ZrHfTi2N2 (P2_1): adjusting the biaxial strain in the (010) plane to reach a set mean nearest-neighbour distance

For ZrHfTi2N2 (P2_1), we look for the biaxial strain in the (010) plane at which the mean nearest-neighbour distance comes to 2.1103 Å, allowing a deviation of 0.0020 Å. Each run uses PBE in VASP 6.6.1. Calculations are available only at the following settings: -3.6, -2.4, -1.2 and 0 %.

We begin at 0 % and obtain 2.1467 Å. Physics tells us that stretching a crystal usually moves its atoms apart. With the current value too high, the search moves to -2.4 %, which gives 2.1233 Å. A straight line through the last two runs reaches the target at about -3.7 %. The nearest available setting is -3.6 %, which gives 2.1111 Å. We have reached the target of 2.1103 Å within the tolerance, so we stop.